A search of films with (001) faces that contain selenium for a specified work function

Among 9 films with (001) faces that contain selenium, one is sought whose work function equals 3.100 eV within 0.090 eV. The candidates are calculated one after the other with PBE in Quantum ESPRESSO 7.5.

The table below lists the mean nearest-neighbour distance of each candidate, as obtained in earlier calculations.

| candidate | crystal structure | film | mean nearest-neighbour distance (Å) |
|---|---|---|---|
| TeSe(001) | P4/mmm | 9.4 Å | 2.82 |
| TeSe2(001) | – | 10 Å, Se at the surface | 2.79 |
| Ti3Se2O4(001) | – | 9 Å, Se at the surface | 1.97 |
| Ge3Se2O4(001) | – | 9 Å, Se at the surface | 1.97 |
| RhSe2(001) | Pa-3 | 12.2 Å | 2.48 |
| PdSe2(001) | Pa-3 | 6.2 Å | 2.49 |
| Cr3Se4(001) | C2/m | 17.2 Å | 2.49 |
| Co3Se4(001) | C2/m | 10.7 Å | 2.31 |
| LaSe(001) | rock salt | 9.2 Å | 2.97 |

Among films with (001) faces that contain selenium, the work function has in earlier results mostly fallen as the mean nearest-neighbour distance rises, and the search is guided accordingly.

The first crystal calculated is RhSe2(001), with a result of 4.730 eV.

The result lies above the target. The next choice is therefore LaSe(001), whose mean nearest-neighbour distance of 2.97 Å is larger. Its result is 2.322 eV.

A straight line through the last two results puts the target at a mean nearest-neighbour distance of about 2.81 Å. Of the crystals left, TeSe(001) comes nearest, with 2.82 Å. It gives 4.410 eV.

Since the required mean nearest-neighbour distance should lie between 2.82 Å and 2.97 Å, as the results and the guiding rule indicate, and since no untried candidate has a mean nearest-neighbour distance in that interval, the search closes without a result. The closest value found was LaSe(001)'s, 2.322 eV.